Our question: at what pressure does the band gap of ScAl2InN4 (P3m1) reach 1.658 eV, within 0.006 eV? We answer it with PBE calculations in the unnamed code. The answer must come from the settings we can actually run. Those are 0, 3, 6 and 9 GPa, and only those.

We start at 0 GPa. The result is 1.618 eV. The first run sat at the edge of the available settings. Its result was too low, so every remaining candidate lies on one side. We try 6 GPa and get 1.698 eV. Fit a straight line to the last two points. The target falls at roughly 3.0 GPa. So we run at 3 GPa, the nearest setting. We get 1.660 eV. That is within the tolerance, so the search ends.